Locating the pressure at which SiGeSn2 (P3m1) attains a target maximum zone-centre phonon frequency without LO shift

This study identifies, by calculation, the pressure required for the maximum zone-centre phonon frequency without LO shift of SiGeSn2 (P3m1) to equal 338 cm⁻¹ within 2 cm⁻¹. All runs use PBE as implemented in CP2K. No settings other than 0, 1.5, 3 and 4.5 GPa were included in the calculations.

Starting at 0 GPa, we obtain 323 cm⁻¹.

Because the first run, performed at the limiting setting, fell short of the target, the search is confined to one side, and 3 GPa is evaluated next, yielding 342 cm⁻¹.

Since the target falls between the values obtained at 0 GPa and 3 GPa, an intermediate setting, 1.5 GPa, is chosen next. It gives 333 cm⁻¹.

The search terminates without success. The settings 1.5 GPa and 3 GPa, which are neighbours in the available range, bracket 338 cm⁻¹ without either meeting the tolerance. Of these, 3 GPa comes closest, with 342 cm⁻¹, and linear interpolation suggests approximately 2.3 GPa.

A chronological summary of all runs discussed above is provided in the table that follows.

<table>
<tr><th>pressure (GPa)</th><th>max. phonon at Γ, no LO shift (cm⁻¹)</th></tr>
<tr><td>0</td><td>323</td></tr>
<tr><td>3</td><td>342</td></tr>
<tr><td>1.5</td><td>333</td></tr>
</table>